Calculations with PBE in GPAW show at which strain along [001] under uniaxial stress the uniaxial stress of Ta7WSi2C6 (Cm) comes to -3.77 GPa, within 0.30 GPa. The available settings are -1.6, -0.8, +0.8 and +1.6 %. No others can be used.

A first run at +1.6 % gives 2.42 GPa. The current result is too high. Because more stretching needs more tensile stress, the search turned to -0.8 %, which gave -1.78 GPa. The last two runs suggest, on a straight line, about -1.94 %. So the next run is at -1.6 %, the nearest setting. It gives -3.74 GPa. This is within the tolerance, and the search ends.